**Films that contain magnesium: selection by ionisation energy**

Goal: among 10 films that contain magnesium, find one with an ionisation energy of 4.781 eV, within 0.200 eV. Ionisation energy is calculated one candidate at a time with PBE in VASP 6.6.1.

For each candidate, band gap is already known from earlier calculations:

```
candidate        crystal structure    film  band gap (eV)
Mg2SeS(11-20)                  R3m  10.3 Å          2.803
MgNb2O6(100)               P-42_1m   9.5 Å          3.106
Mg3Zn2O5(010)                 Immm   4.3 Å          2.249
Mg3Se2S(11-20)                P3m1   6.2 Å          2.667
Mg2ZnO3(010)                  Immm   8.5 Å          2.383
Mg2Si(110)            antifluorite   9.0 Å          0.548
MgAlInO4(11-20)                R3m   8.3 Å          1.772
MgZnF4(100)                   Cmmm  13.4 Å          4.282
CaMg2Bi2(0001)               P-3m1  22.8 Å          0.460
Mg3ZnO4(010)                  C2/m   7.6 Å          1.289
```

For films that contain magnesium, a larger band gap has mostly gone with a higher ionisation energy in earlier results. That trend steers the selection.

1. First candidate: Mg3Zn2O5(010). Ionisation energy: 5.210 eV.
2. Result too high. Next candidate MgAlInO4(11-20), band gap 1.772 eV, smaller than before. Result 5.699 eV.
3. The result for MgAlInO4(11-20) moved away from the target, against the rule of thumb. Band gap is not all that counts. Result too high. Next candidate Mg3ZnO4(010), band gap 1.289 eV, smaller than before. Result 4.649 eV.

Match found after three runs: this is the crystal that was sought.